Which of 10 crystals of three elements has a minimum direct gap of 3.341 eV, within 0.100 eV? The minimum direct gap is calculated for one candidate at a time with r2SCAN in the unnamed code. Before these calculations, each structure had been relaxed with PBE.

Each candidate is listed below with its mean atomic mass, which is already known.

| candidate | structure | mean atomic mass (u) |
|---|---|---|
| Mg4SnO5 | R-3m | 30 |
| Hg5PbS6 | Pm | 117 |
| LiNbO3 | R3c | 30 |
| MoTe3O12 | P4/m | 42 |
| Sc3In2N5 | C2/m | 43 |
| TiWO5 | Pmn2_1 | 45 |
| ZnSnO3 | C2/m | 46 |
| Na6BiSb | P-6m2 | 59 |
| Zr3Ge3N8 | R3 | 43 |
| ScAlN2 | P3m1 | 25 |

Within crystals of three elements, the minimum direct gap is mostly smaller where the mean atomic mass is higher. Earlier results show this trend. It guides which candidate comes next.

1. First candidate: ZnSnO3, with a minimum direct gap of 2.098 eV.
2. Too low. ScAlN2 is chosen next for its lower mean atomic mass of 25 u. The result is 3.272 eV.

This crystal is the match. The search took two runs.